The lattice parameter a of Si7Sn9 (P3m1) is to be brought to 4.1992 Å (tolerance 0.0070 Å) by varying the pressure. Each run uses PBEsol in Quantum ESPRESSO 7.5. Available settings for the runs: 0, 2, 4 and 6 GPa. No other values can be run.

First run at 0 GPa: 4.2475 Å.

The value is too high. Pressure usually shortens the lattice parameters, so the search moves to 4 GPa, which gives 4.1527 Å.

A straight line through the last two runs reaches the target at about 2.0 GPa. Nearest available setting 2 GPa: 4.1966 Å.

That meets the target 4.1992 Å within tolerance. Search stopped after three runs.